Out of 10 crystals of space group R3m, which one comes to a maximum zone-centre phonon frequency without LO shift of 1255.80 cm⁻¹, within 10.00 cm⁻¹? We check the candidates one after another with SevenNet-0 in SevenNet. From previous calculations, the candidates have these values of bulk modulus:

```
candidate,bulk modulus (GPa)
Al2TeC,32
Pb2ClF3,35
Ga7Sb2P5,61
TiMoN,261
Hf2Nb2CrN5,249
MgZn4S5,67
AlB4N5,352
Al7Sb2P5,72
YZnGaO4,148
In7Sb2P5,44
```

Past results for crystals of space group R3m point the way, since a higher bulk modulus in these crystals has mostly come with a higher maximum zone-centre phonon frequency without LO shift.

First up is Hf2Nb2CrN5, and its maximum zone-centre phonon frequency without LO shift is 596.95 cm⁻¹. The value lies below the target. A crystal with a higher bulk modulus should help, so AlB4N5 (352 GPa) is next, giving 1252.04 cm⁻¹. This is the crystal we were looking for.